### Selecting from point defects in crystals that contain oxygen for a required change in volume per atom

We look for a crystal with a change in volume per atom of −1.2 %, give or take 0.2 %, among 12 point defects in crystals that contain oxygen. Each candidate is calculated in turn with optPBE-vdW in VASP.

The table below gives the distance to the site's neighbours for each candidate, taken from earlier calculations.

<table>
<tr><th>candidate</th><th>crystal structure</th><th>defect</th><th>mean distance to neighbours (Å)</th></tr>
<tr><td>ScVO4</td><td>I4_1/a</td><td>Ag-doped, cell of 24 atoms</td><td>2.007</td></tr>
<tr><td>WO3</td><td>P4/ncc</td><td>Te-doped, cell of 32 atoms</td><td>1.926</td></tr>
<tr><td>Y2ZnNiO6</td><td>R-3</td><td>Cd-doped, cell of 40 atoms</td><td>2.269</td></tr>
<tr><td>SnO2</td><td>P4_2/mnm</td><td>Y-doped, cell of 24 atoms</td><td>2.230</td></tr>
<tr><td>SrO</td><td>rock salt</td><td>Br-doped, cell of 32 atoms</td><td>2.875</td></tr>
<tr><td>La2O3</td><td>P-3m1</td><td>V-doped, cell of 45 atoms</td><td>2.568</td></tr>
<tr><td>CaWO4</td><td>I4_1/a</td><td>Mo-doped, cell of 24 atoms</td><td>1.795</td></tr>
<tr><td>MgO</td><td>rock salt</td><td>Ge-doped, cell of 54 atoms</td><td>2.255</td></tr>
<tr><td>ZnO</td><td>wurtzite</td><td>Rh-doped, cell of 36 atoms</td><td>2.151</td></tr>
<tr><td>InGaZnO4</td><td>R3m</td><td>Nb-doped, cell of 28 atoms</td><td>2.096</td></tr>
<tr><td>GeO2</td><td>Pbcn</td><td>Se-doped, cell of 24 atoms</td><td>2.296</td></tr>
<tr><td>SiO2</td><td>I-42d</td><td>12.5% Fe</td><td>1.788</td></tr>
</table>

In point defects in crystals that contain oxygen, as earlier results show, the change in volume per atom is mostly larger when the distance to the site's neighbours is larger. This served as our guide in the search. For Nb-doped InGaZnO4, the first candidate, the calculated change in volume per atom is 0.8 %. Too high, so we move to a smaller distance to the site's neighbours. The candidate Te-doped WO3 has 1.926 Å and gives −1.3 %. This is the crystal we were looking for, so the search ends here.